To see where the density of CuAg2C3S3N3 (Cm) comes to 2.78 g/cm³ within 0.01 g/cm³, I varied the biaxial strain in the (001) plane and calculated each case with HSE12s in VASP. Runs are possible only at 0, +1.2, +2.4 and +3.6 %.

At +3.6 %, the first result was 2.73 g/cm³. The last result was too low, and since stretching a crystal usually lowers its density, +2.4 % was the sensible next setting. That run gave 2.78 g/cm³. That falls within the tolerance, so I did not need further runs. It took two runs in all.